The aim is to find the pressure at which Ti (fcc) has a product of resistivity and mean free path of 5.274 ×10⁻¹⁶ Ω m², to within 0.030 ×10⁻¹⁶ Ω m². Calculations were carried out with PBE in VASP 6.6.1. The available settings are limited to 0, 4, 8 and 12 GPa.

Starting at 0 GPa, the calculation returns 5.490 ×10⁻¹⁶ Ω m².

The value from the first run, taken at an end of the range, was too high. Since the search cannot go further in that direction, it proceeds to 8 GPa, where the value is 5.121 ×10⁻¹⁶ Ω m².

According to a straight line through the last two values, the target should be met at roughly 4.7 GPa. The run at 4 GPa, the nearest setting available, gives 5.288 ×10⁻¹⁶ Ω m².

As this lies within the tolerance around the target value, 5.274 ×10⁻¹⁶ Ω m², the search stops here after three runs.